The task is to find which of 10 crystals of three elements has a band gap of 1.0 eV, within 0.1 eV. The band gap is calculated for one candidate at a time with HSE06@PBE in GPAW. The calculations used structures previously relaxed with PBE. The candidates and their known mean atomic mass are listed below.

```json
[
  {"candidate": "Ba2Bi2O5", "structure": "P2_1/c", "mean atomic mass (u)": 85.85},
  {"candidate": "Al5InN6", "structure": "Pm", "mean atomic mass (u)": 27.81},
  {"candidate": "SnSiO4", "structure": "F-43m", "mean atomic mass (u)": 35.13},
  {"candidate": "Hf2GeN4", "structure": "P2_1/m", "mean atomic mass (u)": 69.38},
  {"candidate": "Sn4Se7S", "structure": "R3m", "mean atomic mass (u)": 88.31},
  {"candidate": "Cd2SnO4", "structure": "spinel", "mean atomic mass (u)": 58.22},
  {"candidate": "Y2AlN3", "structure": "P-3m1", "mean atomic mass (u)": 41.14},
  {"candidate": "Y2GeO5", "structure": "C2/c", "mean atomic mass (u)": 41.30},
  {"candidate": "SnPS3", "structure": "P2_1/c", "mean atomic mass (u)": 49.17},
  {"candidate": "ZnCd2Te3", "structure": "P6_3mc", "mean atomic mass (u)": 112.17}
]
```

Earlier results for crystals of three elements show that those with a higher mean atomic mass mostly have a smaller band gap. This guides the choice of candidates.

The search begins with Y2AlN3, which gives 1.6 eV. With the value too high, the next choice is SnPS3, whose mean atomic mass of 49.17 u is higher. The calculation gives 2.5 eV. The value for SnPS3 runs counter to the rule of thumb and moves away from the target. Factors other than the mean atomic mass evidently contribute, and further candidates are examined. Since the value exceeds the target, the search moves to a higher mean atomic mass and takes Hf2GeN4 (69.38 u). Its result is 2.6 eV. The result for Hf2GeN4 moved away from the target, contrary to the rule of thumb, so the mean atomic mass alone does not determine the outcome. The search continues. With the value too high, the next choice is Sn4Se7S, whose mean atomic mass of 88.31 u is higher. The calculation gives 1.0 eV. The value is within the tolerance of the target, so this is the crystal that was looked for, and four runs were needed.